The question here was which of the 11 crystals of space group R3m reaches a minimum direct gap of 1.271 eV to within 0.100 eV. I used rSCAN in VASP and calculated the candidates one after the other. The atomic positions and cell shapes come from a relaxation that I had done before with PBEsol. Since the mean atomic mass was already available for all candidates, I collected it in this table.

```
candidate   mean atomic mass (u)
Hf4SeS7                       85
Al2SbP                        52
Si7SnC8                       26
Al2O3                         20
InAlN2                        42
Si7GeC8                       23
ZrGe2N4                       42
GePbTeS                      110
Cs2SiI3Cl3                    87
Al2AsP                        40
Si7PbC8                       31
```

My choice was guided by a trend in earlier results for crystals of space group R3m: those with a higher mean atomic mass mostly have a smaller minimum direct gap. I started with GePbTeS, which gave 0.678 eV. Since the result was below the target, I moved to a lower mean atomic mass and tried Cs2SiI3Cl3 (87 u), which gave 1.369 eV. That meets the target of 1.271 eV within the tolerance, so this is the crystal I wanted, found after two runs.